Ga5BAs6 (P3m1): the biaxial strain in the (10-10) plane is sought at which the mean nearest-neighbour distance equals 2.368 Å within 0.002 Å. Runs use PBEsol in GPAW. Runs are available only at -3, -1.5, 0, +1.5 and +3 %.

The search begins at 0 %, with a result of 2.362 Å.

The result so far is too low, and stretching a crystal usually moves its atoms apart. This points to +1.5 %, which gives 2.368 Å.

The target was 2.368 Å. This result is within tolerance, and the search stops here.